We search 10 crystals that contain oxygen for a density of 2.46 g/cm³. The tolerance is 0.20 g/cm³. Candidates are calculated one at a time with PBE in VASP.

The table gives the known mean atomic mass of each candidate:

| candidate | mean atomic mass (u) |
|---|---|
| GeSb3O2 (P4/mmm) | 78 |
| Be4Cd4Te5O3 (P1) | 73 |
| Mg2SO (P-4m2) | 24 |
| PrScO (R3m) | 67 |
| BeCd2O (P6/mmm) | 62 |
| InCu3O3 (R-3m) | 50 |
| Sn2Bi3O3 (P4/mmm) | 114 |
| BiSb2O2 (I4/mmm) | 97 |
| SrAlO (P4/nmm) | 44 |
| Ba2TiO4 (P4/mmm) | 55 |

For crystals that contain oxygen, mean atomic mass and density tend to rise together. A higher mean atomic mass mostly means a higher density. This trend steers the search. We calculate InCu3O3 first. Its density is 6.49 g/cm³. We are above the target. We pick a crystal with a lower mean atomic mass. That is Mg2SO, with 24 u, and it gives 2.38 g/cm³. That crystal meets the target of 2.46 g/cm³. The search ends after two runs.